### The effective hole mass of crystals that contain sulfur: a search for a wanted value

We now ask which of 11 crystals that contain sulfur has an effective hole mass of 0.619 mₑ, within 0.020 mₑ. The effective hole mass is calculated with r2SCAN in VASP, one candidate at a time. Before these calculations, the structures were relaxed with a different method, PBE+D3(BJ). The following table gives the minimum direct gap for each candidate, as obtained in earlier calculations.

| candidate | minimum direct gap (eV) |
|---|---|
| Mo2SeS3 (P2/m) | 1.43 |
| ZrPtS4 (P2/m) | 1.04 |
| TiPtS4 (P2/m) | 0.54 |
| W2Mo2Se7S (P3m1) | 0.91 |
| Sn4Se3S5 (P3m1) | 1.25 |
| Bi2TeSeS (R3m) | 0.38 |
| In4Te2SeS (P3m1) | 0.61 |
| TiSn2S6 (C2/m) | 0.73 |
| MoS2 (P6_3/mmc) | 1.82 |
| W4Se3S5 (Pm) | 1.28 |
| WMoS4 (R3m) | 1.68 |

In earlier results for crystals that contain sulfur, crystals whose minimum direct gap is larger mostly have an effective hole mass that is larger. This gives us a reasonable order in which to try the candidates.

1. Our starting candidate is In4Te2SeS. Its effective hole mass turns out to be 0.172 mₑ.
2. That lies below the target, so we look for a larger minimum direct gap. The choice is Mo2SeS3, whose minimum direct gap is 1.43 eV, and the result is 0.746 mₑ.
3. A linear estimate gives a minimum direct gap of about 1.25 eV. Among the remaining candidates, Sn4Se3S5 comes closest at 1.25 eV. It gives 0.603 mₑ.

This crystal is the one we were looking for, so the search ends here.